The question here is at which thickness of a hydrogen-capped film with (110) faces the electron affinity of Si (diamond) comes to 3.3 eV, to within 0.1 eV. Calculations with rSCAN in GPAW are used to find it. We are restricted here to a fixed set of settings, namely 3.8, 5.8, 7.7 and 9.6 Å.

The first run, at 9.6 Å, gives 3.6 eV. Too high at the first, end-of-range setting. That leaves settings on one side only. The next, 7.7 Å, gives 3.5 eV. The direction was right, but the target is not yet reached. Going on to 5.8 Å, we obtain 3.3 eV. The run at 5.8 Å gives 3.3 eV, close enough to 3.3 eV, and the search ends after three runs.